### The density of states near the Fermi level of Cu (fcc) as a function of the share of Cu replaced by V

For Cu (fcc), the aim is a density of states near the Fermi level of 0.33 states/eV per atom, within 0.01 states/eV per atom, and the quantity to be varied is the share of Cu replaced by V. The calculations were carried out at the r2SCAN level in the unnamed code. Calculations are, however, available only at 0, 3.7, 6.25 and 12.5 %, so the answer must be drawn from these settings alone.

The first run, at 0 %, gives 0.29 states/eV per atom. 6.25 % is taken next, because the first run, made at the outermost setting, returned a value that was too low and so left only one direction open. The value at 6.25 % is 0.38 states/eV per atom.

A linear estimate from the last two points places the target near 2.8 %, so the next run is at 3.7 %, the closest setting available. It gives 0.36 states/eV per atom. Thus no available setting reproduces the target of 0.33 states/eV per atom to within the tolerance. It lies between the values obtained for the adjacent settings 0 % and 3.7 %. The closer is 3.7 %, with 0.36 states/eV per atom, and interpolating in a straight line between the two gives about 2.1 %.